At what biaxial strain in the (010) plane does Ga3AlAs4 (Cm) have a volume per atom of 21.48 Å³, to within 0.06 Å³? I find out with calculations in GPAW, using LDA. For this question I am restricted to runs at -4.5, -3, -1.5 and 0 %.

The run at -4.5 % comes first and gives 21.13 Å³. Because stretching a crystal usually gives it more volume, a value that is too low tells me which side to search. I choose -1.5 % and obtain 21.89 Å³. From the last two runs, a straight line points to about -3.1 %. At -3 %, the nearest available setting, the result is 21.49 Å³. With this value inside the tolerance, the search is complete after three runs.